Search for the biaxial strain in the (001) plane that gives Ba2NbInO6 (P4/mmm) the wanted band gap

Using Quantum ESPRESSO with PBE, a series of runs for Ba2NbInO6 (P4/mmm) was made to locate the biaxial strain in the (001) plane that gives a band gap of 0.231 eV to within 0.006 eV. At -1, -0.5, 0, +0.5 and +1 %, and at no other setting, runs could be performed.

A value of 0.265 eV is obtained in the first run, at 0 %. With the result too high and no direction yet known, a second calculation at -0.5 % gives 0.234 eV. With this value inside the tolerance, the search is complete.